Calculations at the MACE-MPA-0 level in MACE 0.3.16 were used to locate the share of In replaced by Al at which In3P2N (Pm) attains a lattice parameter c of 8.87 Å, to within 0.04 Å. Runs can be carried out only at 0, 33.3, 66.7, 83.3 and 100 %, with no intermediate settings.

We began at 0 %, which yields 9.72 Å. With the first run placed at one end of the range of settings and its result too high, all remaining candidates lie on a single side. Among them, 66.7 % comes next, and it gives 9.15 Å. From a straight line through the last two points, the target should lie at roughly 99 %. The run at 100 %, the nearest setting available, yields 8.86 Å. The result lies close enough to 8.87 Å to fall within the tolerance, and no further runs are needed.

The following table gathers the complete set of runs from the preceding discussion, ordered as they were made.

| share replaced (%) | c (Å) |
|---|---|
| 0 | 9.72 |
| 66.7 | 9.15 |
| 100 | 8.86 |